The target is a formation energy of -1.1327 eV/atom, within 0.0900 eV/atom. The candidates are 15 crystals of three elements. One candidate at a time is calculated with PBEsol+D3(BJ) in the unnamed plane-wave code.

Earlier calculations provide the mean nearest-neighbour distance for all candidates. The table gives them.

| candidate | structure | mean nearest-neighbour distance (Å) |
|---|---|---|
| AgGaS2 | I-42d | 2.3205 |
| AlAgS2 | I-42d | 2.3038 |
| WMoS4 | P-6m2 | 2.3845 |
| HfTiGe2 | P2_1/m | 2.5804 |
| SrSnO3 | cubic perovskite | 2.1844 |
| Hg4TeS3 | P-43m | 2.5655 |
| Mg2Al2Se5 | P-3m1 | 2.4402 |
| Sn2CO6 | C222 | 1.6256 |
| GaInO3 | R32 | 2.0188 |
| Hg4Te3S | P-43m | 2.6414 |
| HfTiSi2 | P2_1/m | 2.4878 |
| HfTiC2 | Pmmn | 2.1763 |
| AlInO3 | R32 | 1.9623 |
| AlCuS2 | P6_3/mmc | 2.1740 |
| Sb2Te2S | R3m | 2.8684 |

Earlier results for crystals of three elements show a trend. Those with a larger mean nearest-neighbour distance mostly have a higher formation energy. This guides the choice of candidate.

First, Hg4Te3S is calculated. It gives -0.0870 eV/atom. This is above the target. The next candidate should have a smaller mean nearest-neighbour distance. The choice is SrSnO3 (2.1844 Å), which gives -2.3910 eV/atom. The linear estimate from the last two results is a mean nearest-neighbour distance of roughly 2.4340 Å. Mg2Al2Se5, with 2.4402 Å, is the closest of those left, and its result is -0.9860 eV/atom. The last two results, joined by a straight line, suggest a mean nearest-neighbour distance of about 2.4135 Å. Among those left, WMoS4 (2.3845 Å) is closest, and it gives -1.0693 eV/atom. This is the crystal sought. The search stops after four runs.